**Locating the biaxial strain in the (001) plane that sets the maximum atomic spin moment of CoCu3 (Cmmm)**

We searched for the biaxial strain in the (001) plane at which the maximum atomic spin moment of CoCu3 (Cmmm) equals 1.420 μB to within 0.005 μB. All runs used PBEsol as implemented in GPAW. No setting other than -1.5, 0, +1.5 and +3 % is accessible to the calculations.

The starting point was 0 %, which gave 1.342 μB.

The result fell short of the target. A second run at +3 % was needed to see which way to move, and it gave 1.417 μB.

This meets the tolerance. In total, the search required two runs.